Biaxial strain in the (0001) plane and the mean nearest-neighbour distance of Zr12MnCoTe4 (P-62m)

The task for Zr12MnCoTe4 (P-62m) is to find the biaxial strain in the (0001) plane that brings its mean nearest-neighbour distance to 2.7823 Å, within 0.0020 Å, using LDA calculations in Quantum ESPRESSO 7.5. We can run at 0, +1, +2 and +3 %, with nothing in between.

Starting point 0 % yields 2.7605 Å. With the value too low and the fact that stretching a crystal usually moves its atoms apart, +1 % is the next setting to run. It yields 2.7684 Å. The target should fall at about +2.8 %, going by a straight line through the last two runs. +3 % is the nearest available choice and gives 2.7862 Å. The target lies between the results at +1 % and +3 %, so the next run is at +2 %, between the two. It gives 2.7769 Å. No setting meets the tolerance. +2 % and +3 % are neighbours and bracket 2.7823 Å, yet both miss. The nearer one is +3 %, with 2.7862 Å. Linear interpolation puts the target at roughly +2.6 %.